Question: at which biaxial strain in the (100) plane does the density of W4Mo (C2/m) reach 17.41 g/cm³, within 0.03 g/cm³? Calculations with EAM in LAMMPS are used to answer it. Runs are possible only at the following settings: 0, +0.8, +1.6 and +2.4 %.

Starting point: +0.8 %, with a result of 17.23 g/cm³.

0 % is chosen next because the value so far is too low and stretching a crystal usually lowers its density. It gives 17.40 g/cm³. With this result inside the tolerance of the target, the search is complete.